Adjusting biaxial strain in the (001) plane to reach a chosen mean nearest-neighbour distance in YScSi2O7 (C2)

This workflow looks for the biaxial strain in the (001) plane that brings the mean nearest-neighbour distance of YScSi2O7 (C2) to 1.7331 Å, allowing a deviation of 0.0005 Å, and answers the question with PBEsol calculations in the unnamed plane-wave code. Calculations are limited to a fixed set of settings, namely 0, +1.2, +2.4 and +3.6 %.

The initial run is made at +3.6 % and returns 1.7391 Å. It is known that stretching a crystal usually moves its atoms apart. With the value so far too high, the workflow continues on the side this indicates and calculates +1.2 %, which yields 1.7328 Å. The value is close enough to the target, and the workflow ends the search at this point.